Finding the share of Cl replaced by Br that gives CsSrCl3 (Cm) a chosen formation energy

The question here is at which share of Cl replaced by Br the formation energy of CsSrCl3 (Cm) reaches -2.322 eV/atom, within 0.010 eV/atom. We answer it with PBEsol calculations in VASP. The list of possible settings is short: 0, 33.3, 66.7 and 100 %. Nothing outside that list can be run.

At 33.3 %, our first calculation comes out at -2.266 eV/atom. The value is above the target, and one point doesn't show us the direction. A second run at 100 % gives -2.126 eV/atom. If we draw a straight line through the last two points, it hits the target near 7 %. So we run at 0 %, the closest available setting, and get -2.328 eV/atom. This result is close enough to the target of -2.322 eV/atom, which ends the search.